Among 15 crystals with the Heusler structure that contain cobalt, the search looks for a formation energy of −0.41 eV/atom, within 0.03 eV/atom. Each candidate receives its own calculation with MACE-MPA-0 in MACE 0.3.16. The following table gives the volume per atom of each candidate from earlier calculations.

```
candidate  volume per atom (Å³)
Co2RuSi                   11.93
TiMnCo2                   12.60
CoAg2Sn                   17.42
TaCo2Sn                   14.29
TiFeCo2                   12.28
GaCoCu2                   12.31
CdCo2Hg                   15.63
MnCo2Si                   11.01
MnCo2Sn                   13.44
MnCo2Ge                   11.80
Co2NiSn                   12.89
TiBeCo2                   10.92
MnCo2Pb                   14.50
AlCoAg2                   15.21
HfBe2Co                   12.01
```

In earlier results for crystals with the Heusler structure that contain cobalt, the formation energy is mostly higher when the volume per atom is larger. The candidates are chosen with this in mind.

The first result, for Co2NiSn, is 0.07 eV/atom. Too high. A candidate with a smaller volume per atom follows, namely TiBeCo2 at 10.92 Å³, and yields −0.40 eV/atom. The crystal therefore fits the target, which ends the search.